For CdCl2 (R-3m), the biaxial strain in the (0001) plane is varied until the minimum direct gap reaches 3.43 eV, within 0.01 eV. Each value comes from PBE+D3(BJ) in the unnamed code. Runs are restricted to -1, 0, +1 and +2 %, and no other settings can be requested.

The search begins at 0 %, with a result of 3.67 eV. The value is too high. With a single point the direction is unclear, so we try +2 %, which gives 3.43 eV. This is within the tolerance, so the search ends.